A target ionisation energy sought within films with (010) faces

The aim is to identify, among 12 films with (010) faces, one whose ionisation energy equals 4.2 eV within 0.1 eV. Each candidate is calculated separately in GPAW using PBEsol. Earlier calculations provide the band gap for every candidate, as given in the following table.

| candidate | crystal structure | film | band gap (eV) |
|---|---|---|---|
| ZrHfO4(010) | Pmmn | 3.6 Å | 3.61 |
| La2MgTiO6(010) | P2_1/c | 5.6 Å | 3.33 |
| Si2Ge3Sn(010) | Cm | 6.1 Å, H-capped | 1.34 |
| GaInS3(010) | Cc | 10.0 Å | 0.56 |
| Al6Sb3AsP2(010) | Cm | 18.6 Å | 0.35 |
| Pb3TeSe2(010) | C2/c | 19.8 Å | 0.19 |
| SiGe3(010) | Imm2 | 19.6 Å, H-capped | 0.16 |
| RbK2Cl3(010) | Immm | 9.5 Å | 4.93 |
| Al2In3SbAs4(010) | Cm | 6.4 Å | 0.27 |
| Y4InN5(010) | Immm | 4.8 Å | 1.13 |
| CsInTe3(010) | P2_1/c | 6.6 Å | 1.63 |
| Si3Ge(010) | Cc | 10.0 Å, H-capped | 0.15 |

Among films with (010) faces, earlier results indicate that a larger band gap mostly goes with a higher ionisation energy. The choice of candidates follows this trend. The initial calculation, for ZrHfO4(010), returns 6.1 eV. With the value too high, SiGe3(010) is chosen next for its smaller band gap of 0.16 eV. The calculation returns 4.2 eV. At 4.2 eV, the result for SiGe3(010) meets the target, and the search concludes after two runs.